# Search among crystals of space group Pm that contain nitrogen for a specified Young's modulus

The aim is to find which of 9 crystals of space group Pm that contain nitrogen has a Young's modulus of 84.3 GPa, to within 6.0 GPa. The Young's modulus is calculated for one candidate at a time with PET-OMat-S in UPET.

Earlier calculations give the following values of volume per atom for the candidates.

```
candidate     volume per atom (Å³)
ZrSi2GeSn2N8                 14.09
AlInB2N4                     10.47
Y2Sc3In3N8                   12.93
AlIn2AsN4                    14.58
Ta3Nb2VN6                    10.66
AlGaSbN                      18.66
Ta5Nb3C2N2                   13.88
VSnN2F2                      12.31
AlGa5N6                      11.56
```

Earlier results for crystals of space group Pm that contain nitrogen show that those with a larger volume per atom mostly have a lower Young's modulus, and this guides the choice of candidates. The search starts with AlIn2AsN4, which gives 107.7 GPa. The result lies above the target. The next choice, AlGaSbN, has a larger volume per atom of 18.66 Å³ and gives 81.6 GPa. This meets the target of 84.3 GPa to within tolerance, and the search among the crystals ends.